We look for the biaxial strain in the (010) plane that brings the mean nearest-neighbour distance of Si2N2O (Cmc2_1) to 1.6591 Å, with a tolerance of 0.0007 Å. Each run uses PBEsol in the unnamed plane-wave code. Only the settings -3, -2, -1 and 0 % are available for runs.

The search begins at 0 %, which gives 1.6693 Å. So far the result is too high. We know that stretching a crystal usually moves its atoms apart. This tells us which side to search, and the next run uses -1 %, which gives 1.6640 Å. A straight line through the two latest points meets the target at roughly -1.9 %. At -2 %, the nearest setting, the result is 1.6594 Å. That meets the target within the tolerance. The search ends here, after three runs.